Among 8 crystals of space group I-42d that contain antimony, I look for a mean nearest-neighbour distance of 2.20 Å within 0.02 Å. Each candidate is calculated in turn with r2SCAN in VASP. The following table lists the mean atomic mass of all candidates, which is known beforehand.

\begin{tabular}{lr}
\hline
candidate & mean atomic mass (u) \\
\hline
MgGeSb2 & 85 \\
CdSiSb2 & 96 \\
ZnSnSb2 & 107 \\
ZnSiSb2 & 84 \\
BeSnSb2 & 93 \\
CdSnSb2 & 119 \\
BSi2Sb & 47 \\
CuSbN2 & 53 \\
\hline
\end{tabular}

Among crystals of space group I-42d that contain antimony, a higher mean atomic mass has mostly gone with a larger mean nearest-neighbour distance in earlier results, and I rely on this to choose among the candidates.

The first candidate is MgGeSb2, for which I obtain 2.70 Å.

Since the value is too high, the next candidate should have a lower mean atomic mass. I take BSi2Sb (47 u), which yields 2.19 Å.

This crystal is the one sought, as its value is close enough to 2.20 Å to meet the tolerance.